**Screening of crystals of space group C2/m for a target band gap**

Which of 13 crystals of space group C2/m has a band gap of 4.0 eV within 0.2 eV? To answer this, candidates were calculated one after another using PBEsol as implemented in the unnamed code.

The following table lists, for each candidate, the mean nearest-neighbour distance established in earlier calculations.

```
candidate,mean nearest-neighbour distance (Å)
Sc4Al3N7,2.0613
NaLi2Rh3O6,2.0774
MgNb2O6,1.8733
CoNiSi4,2.2926
Mg2GeSnO6,1.9849
TiW2SnS8,2.4144
Sc4Ga3N7,2.0987
TiV3O8,1.9028
Al3Cu2,2.5549
TaAlO4,1.8657
Cs4ZrHfI8Br4,3.0136
Cd4PbTe5,2.9993
Sc4In3N7,2.2310
```

Previous results for crystals of space group C2/m show a general tendency for the band gap to be smaller when the mean nearest-neighbour distance is larger, and candidates were chosen with this in mind.

The first calculation, for Sc4Al3N7, yields a band gap of 0.3 eV. The value lies below the target. The next candidate, TaAlO4, has a smaller mean nearest-neighbour distance of 1.8657 Å and yields 4.1 eV. This is the crystal sought, identified after two runs.